At which biaxial strain in its plane does the maximum zone-centre phonon frequency without LO shift of WS2 (single layer) come to 421.8 cm⁻¹, within 0.5 cm⁻¹? Calculations with PET-OMat-S in UPET are used to answer this. Calculations are available only at the following settings: -0.8, 0, +0.8 and +1.6 %.

Starting at 0 %, the result is 425.2 cm⁻¹.

This is too high, and one run does not show which way to move, so a second run is made at +0.8 %. It gives 421.7 cm⁻¹.

The run at +0.8 % gives 421.7 cm⁻¹, which lies within the tolerance. The search ends here, after two runs.